**SrF2 (fluorite): locating a target strain normal to the plane as a function of biaxial strain in the (110) plane**

The biaxial strain in the (110) plane at which the strain normal to the plane of SrF2 (fluorite) reaches 0.85 %, within 0.20 %, is determined from PET-OMat-S calculations performed with UPET. No settings other than -2, -1, +1 and +2 % were available for the calculations.

The first run, at +1 %, gives −0.82 %. The current value was too low. Given that a crystal that is stretched in a plane usually gets thinner across it, a run at −2 % was carried out, and 1.68 % was found. A linear estimate from the last two runs places the target near −1.0 %, so the closest available setting, −1 %, is used next and yields 0.82 %. The tolerance is therefore satisfied, and the search was completed after three runs.